For TiSb2 (I4/mcm) I wanted the biaxial strain in the (001) plane at which the volume per atom reaches 21.36 Å³, within 0.02 Å³. I searched for it with PBEsol calculations in VASP 6.6.1. The settings are limited to 0, +0.5, +1 and +1.5 %, so any run has to use one of them.

I started at +0.5 %, which gave 21.10 Å³. At this point the result was too low. It is known that stretching a crystal usually gives it more volume, and that told me which side to search on. The next setting was +1 %, with a result of 21.22 Å³. Drawing a straight line through the last two results, I expected the target near +1.58 %. The closest setting I could use was +1.5 %, which gave 21.35 Å³. This run meets the target. The answer is +1.5 %, with 21.35 Å³, found in three runs.